Among 13 sheets that contain molybdenum, one with a minimum direct gap of 2.6 eV is sought. The tolerance is 0.1 eV. Candidates are calculated one after another with rev-vdW-DF2 in VASP 6.6.1.

The mean nearest-neighbour distance of each candidate is known from earlier calculations. The table lists these values.

```
candidate           form  mean nearest-neighbour distance (Å)
Hg2MoO4     single layer                                1.917
MoO3            2 layers                                1.769
WMoO6       single layer                                1.787
WMoTe3S     single layer                                2.573
Mo4Te2SeS5  single layer                                2.467
WMoTe3Se        3 layers                                2.640
WMoSe4          2 layers                                2.541
WMoTe4          3 layers                                2.732
WMoS4           2 layers                                2.410
W2MoS6          2 layers                                2.413
Mo2Te3S         2 layers                                2.570
WMoBr4O4    single layer                                2.056
W2MoSe2S4       2 layers                                2.438
```

The choice of candidates is guided by earlier results. For sheets that contain molybdenum, those with a larger mean nearest-neighbour distance mostly have a smaller minimum direct gap. The first run is for WMoTe3Se. It gives 0.7 eV. Too low a value calls for a smaller mean nearest-neighbour distance. The next candidate is WMoO6, at 1.787 Å. The result is 2.1 eV. The result is too low. So the search turns to a smaller mean nearest-neighbour distance. The choice is MoO3, at 1.769 Å. Its result is 2.6 eV. The target of 2.6 eV is reached within the tolerance. This crystal is the answer, found after three runs.